Which of 9 crystals of space group I-4m2 reaches a minimum direct gap of 6.9 eV, within 0.2 eV? To answer this, I computed the minimum direct gap of one candidate at a time with HSE06 in the unnamed code. Table 1 lists the formation energy of each candidate, taken from earlier calculations.

<table>
<tr><th>candidate</th><th>formation energy (eV/atom)</th></tr>
<tr><td>LuScAs2O8</td><td>-2.41</td></tr>
<tr><td>Cd3Hg2SeS4</td><td>-0.58</td></tr>
<tr><td>Al2CuAsS2</td><td>-0.83</td></tr>
<tr><td>Zn3Be2SeS4</td><td>-0.99</td></tr>
<tr><td>ZnCd4Te4Se</td><td>-0.62</td></tr>
<tr><td>Mg2Zn3SeS4</td><td>-1.17</td></tr>
<tr><td>Mg2Zn2HgSe5</td><td>-0.97</td></tr>
<tr><td>Hf2SiGeO8</td><td>-2.98</td></tr>
<tr><td>Mg5Te4S</td><td>-1.12</td></tr>
</table>

I chose candidates using a trend seen in earlier results for crystals of space group I-4m2: those with a higher formation energy mostly have a smaller minimum direct gap. The search opened with Mg2Zn2HgSe5, which yielded 1.9 eV. That is too low. Moving to a lower formation energy, I calculated Hf2SiGeO8, whose formation energy is -2.98 eV/atom, and found 6.9 eV. At 6.9 eV, the 6.9 eV target is met by Hf2SiGeO8. In all, the search required two runs.